## Search among crystals of three elements for a target effective hole mass

I looked for a crystal among 11 crystals of three elements with an effective hole mass of 1.6 mₑ, within 0.1 mₑ, calculating the effective hole mass for one candidate at a time with r2SCAN in VASP. Earlier calculations provide the minimum direct gap for each candidate, as listed in the following table.

| candidate | structure | minimum direct gap (eV) |
|---|---|---|
| Zn5TeS4 | I-4m2 | 1.7 |
| CsPbI3 | Pnma | 2.9 |
| Zn3HgSe4 | P3m1 | 0.7 |
| HfSnO3 | cubic perovskite | 2.1 |
| AlCuS2 | R-3m | 2.3 |
| AlGa3Sb4 | P3m1 | 0.4 |
| Na4PbO3 | Cc | 2.6 |
| YSc4N5 | I4/m | 1.0 |
| HfSnS4 | P-4m2 | 1.5 |
| CaZn2O3 | I4/mmm | 2.4 |
| RbBrO3 | R3m | 4.3 |

Earlier results for crystals of three elements show that those with a larger minimum direct gap mostly have a larger effective hole mass. I used this to guide the choice of the next candidate.

Starting with Zn5TeS4, I obtain 0.5 mₑ. The value is below the target. Moving to a larger minimum direct gap, I calculated CsPbI3, whose minimum direct gap is 2.9 eV, and found 1.0 mₑ. The last two results, joined by a straight line, point to a minimum direct gap of about 4.3 eV. Among those left, RbBrO3 is closest, at 4.3 eV. It yields 2.3 mₑ. I stopped the search at this point. The results and the search rule put the wanted minimum direct gap between 2.9 eV and 4.3 eV, but no untried candidate lies in this interval. Of the crystals I computed, CsPbI3 came closest, at 1.0 mₑ.